The question is at which biaxial strain in the (010) plane the density of Al3CoNiCu (Pm) reaches 6.098 g/cm³, within 0.005 g/cm³. I approached it with PBEsol calculations in VASP 6.6.1. Please keep in mind that only -2.25, -1.5, -0.75 and 0 % can be computed. Intermediate settings are not accessible.

At 0 %, the calculation gives 6.069 g/cm³. Because stretching a crystal usually lowers its density, and the current value is too low, the appropriate next step is -1.5 %. The run there gives 6.131 g/cm³. A straight line through the last two runs reaches the target at about -0.70 %. The nearest available setting is -0.75 %, which gave 6.101 g/cm³. That is close enough to the target of 6.098 g/cm³, and the search concludes after three runs.

For reference, the table below lists all runs described above, in the order in which they were made.

```
strain (%)  density (g/cm³)
0                     6.069
-1.5                  6.131
-0.75                 6.101
```